## Search over biaxial strain in the (001) plane for a given density of PtRu (P4/mmm)

The question addressed here is at which biaxial strain in the (001) plane the density of PtRu (P4/mmm) comes to 17.709 g/cm³, allowing a deviation of 0.030 g/cm³. Calculations with PET-OMAD-S, run in UPET, are used to answer it. Runs can be carried out at -1.6, -0.8, 0, +0.8 and +1.6 % and at no other settings.

The first run, at 0 %, gives 17.420 g/cm³. The value so far was too low, and since stretching a crystal usually lowers its density, the search moved to -0.8 %, which gave 17.565 g/cm³.

A linear estimate from the last two runs places the target near -1.59 %, so the next run is made at the nearest available setting, -1.6 %. It yields 17.714 g/cm³. That result lies close enough to the target of 17.709 g/cm³, and no further runs were needed.